Calculations with PBEsol in SIESTA 5.4.2 were performed for one candidate at a time, to identify which of 8 films with (001) faces that contain aluminium has a work function of 4.005 eV within 0.030 eV. Earlier calculations give the following values of the mean nearest-neighbour distance for the candidates.

```
candidate        crystal structure                     film  mean nearest-neighbour distance (Å)
Zr2AlPt(001)                     –   8 Å, Al at the surface                               2.7372
Li9Al4(001)                   C2/m                   15.5 Å                               2.7033
Ti2AlRu2Si(001)                  –   7 Å, Al at the surface                               2.4455
Al5Co(001)                    P2/m                   13.0 Å                               2.5837
Al(001)                        fcc                   16.1 Å                               2.8150
Zn2Al5(001)                   C2/m                    8.3 Å                               2.6859
Ti3AlGaSn(001)                   –  14 Å, Sn at the surface                               2.7513
Ti3Al2Ga(001)                    –  14 Å, Al at the surface                               2.7504
```

Earlier results for films with (001) faces that contain aluminium show that those with a larger mean nearest-neighbour distance mostly have a larger work function. This trend guided the choice of candidates.

Starting with Ti2AlRu2Si(001), the work function comes out as 3.408 eV. To raise the result, a candidate with a larger mean nearest-neighbour distance was selected: Al5Co(001), with 2.5837 Å. It gives 3.961 eV. The result is too low. The next candidate, Zn2Al5(001), has a larger mean nearest-neighbour distance (2.6859 Å) and gives 4.016 eV. This crystal meets the criterion, and the search stops here.